Volume per atom of SiGe5N8 (F-43m) as a function of biaxial strain in the (001) plane

The question here is at which biaxial strain in the (001) plane the volume per atom of SiGe5N8 (F-43m) comes within 0.02 Å³ of 9.15 Å³. I answered it with PET-MAD-S 1.6+D3(BJ) calculations in UPET. The answer has to come from runs at -3, -2, -1 and 0 %, as I cannot run at any other setting.

I started at 0 %, which gives 9.49 Å³.

The current value is too high. From physics, stretching a crystal usually gives it more volume. The next setting is therefore -2 %, and there the value is 9.27 Å³.

The linear estimate from the last two runs is about -3.1 %. I used -3 %, the nearest setting available, and it gives 9.16 Å³.

That result lies close enough to the target of 9.15 Å³, and the search stops after three runs.